The search described here concerns the biaxial strain in the (100) plane at which the effective electron mass of Na3V6N11 (P4bm) attains 1.637 mₑ, allowing a deviation of 0.010 mₑ. It relies on calculations with r2SCAN+D3(BJ), run in the unnamed plane-wave code. The atomic positions and cell shapes were taken from earlier relaxations carried out with r2SCAN. Results can be obtained at 0, +1.2, +2.4 and +3.6 %, and at no other settings.

An initial calculation at 0 % yields 1.571 mₑ.

The search began at the edge of the range of settings, where the computed value proved too low. All remaining candidates lie on a single side, and among them +1.2 % is examined next, with a result of 1.632 mₑ. The value falls within the accepted tolerance, which brings the search to an end after two runs.